This section searches for the biaxial strain in the (100) plane that gives Hf2Ta3V3C8 (Pm) a density of 11.060 g/cm³, within 0.030 g/cm³, using PET-OMAD-S in UPET 0.3.1. The available settings are 0, +1, +2 and +3 %. Calculations at any other setting cannot be requested.

At 0 %, the first calculation gives 11.323 g/cm³. The current value is too high. Since stretching a crystal usually lowers its density, the next setting has to lie on the side that corrects this, which is +2 %. It gives 10.998 g/cm³. The target is bracketed by the runs at 0 % and +2 %. A run at +1 %, in between, gives 11.161 g/cm³. The target of 11.060 g/cm³ lies between the results for +1 % and +2 %, which are neighbouring settings, but neither result is within the tolerance. The closer of the two is +2 %, with 10.998 g/cm³. A straight line between the two results reaches the target at about +1.6 %.